The target is a volume per atom of 11.83 Å³ for Si2N2O (Cmc2_1), with a tolerance of 0.02 Å³. We vary the strain along [100] under uniaxial stress and calculate each setting with PET-MAD-S 1.6+D3(BJ) in UPET. For this question the available settings are -2, -1, 0, +1 and +2 %. Intermediate values cannot be run.

Our starting point is -1 %, which gives 11.69 Å³. The result so far is too low, and stretching a crystal usually gives it more volume. On that basis the search continues with 0 %, which returns 11.77 Å³. Following a straight line through the last two runs leads to roughly +0.8 %. The closest available setting, +1 %, yields 11.84 Å³. This is within the tolerance, so the search ends here.